We determine the share of O replaced by F at which Mg4ZnO5 (C2/m) has a lattice parameter a of 10.19 Å. The tolerance is 0.01 Å. Calculations use PBEsol as implemented in VASP 6.6.1. Calculations are available only at 0, 6.67, 10 and 20 %.

We begin with 0 %, which gives 9.90 Å.

The opening run, at an extreme setting, returns too low a value. This leaves settings on one side only. With 10 %, the result is 10.09 Å.

A linear estimate from the last two runs points to about 15.3 %. We run the closest available setting, 20 %. This yields 10.19 Å.

This agrees with the target within the tolerance, and the search ends.